For HfTiMo2Si4 (Pmm2), the aim was to find the pressure at which the lattice parameter c came to 4.768 Å, to within 0.007 Å. This was done by calculations with PET-OMat-S, using UPET. Calculations could be performed at 0, 1.5, 3, 4.5 and 6 GPa, and at these settings alone.

Starting at 0 GPa, the calculation gave 4.907 Å. The current result was too high. As pressure usually shortens the lattice parameters, the setting was moved to 3 GPa, where the value came out at 4.840 Å. The last two runs, joined by a straight line, pointed to about 6.2 GPa. The next run was therefore made at 6 GPa, the nearest setting available, and gave 4.771 Å. This result met the target of 4.768 Å within the tolerance, which ended the search after three runs.